This section determines the strain along [001] under uniaxial stress at which the density of TaP (I4_1md) reaches 11.135 g/cm³, within 0.010 g/cm³, using r2SCAN calculations in GPAW 26.7.0. Runs can be carried out at -2, -1, 0, +1 and +2 %, and at no other setting.

The first run, at +2 %, gives 11.031 g/cm³. The value obtained so far is too low. Since stretching a crystal usually lowers its density, the next run uses +1 %, which gives 11.084 g/cm³. The last two runs, joined by a straight line, point to roughly 0.0 %. At 0 %, the closest setting that can be used, the result is 11.138 g/cm³. With 11.138 g/cm³ at 0 %, the target of 11.135 g/cm³ is reached after three runs.